The density of Si4GeC3 (P-43m) as the strain along [111] under uniaxial stress is varied

At which strain along [111] under uniaxial stress does the density of Si4GeC3 (P-43m) come to 3.582 g/cm³, within 0.005 g/cm³? We answered this with PBE calculations in VASP. Only -2, -1, 0, +1 and +2 % are available as settings for the runs.

At 0 %, the result is 3.569 g/cm³.

The current result is too low. Because stretching a crystal usually lowers its density, the search moved to -1 %, which gave 3.592 g/cm³. Neither -1 % nor 0 % gives a result within the tolerance, although the two settings are neighbours and the target of 3.582 g/cm³ lies between their results. The best result is 3.592 g/cm³, for -1 %. A straight line through both results reaches the target at roughly -0.6 %.